At which strain along [110] under uniaxial stress does Mn3Co3Pt2 (P4mm) reach a uniaxial stress of 2.1 GPa, within 0.4 GPa? I worked this out with PBE calculations in the unnamed code. The setup allows runs at -2.4, -1.2, +1.2 and +2.4 %, but not at any other setting.

Starting at −2.4 %, the calculation gave −5.6 GPa. With the current value too low, and given that more stretching needs more tensile stress, the sensible next step was +1.2 %. It produced 1.9 GPa. This lands close enough to the target of 2.1 GPa, and the search ended after two runs.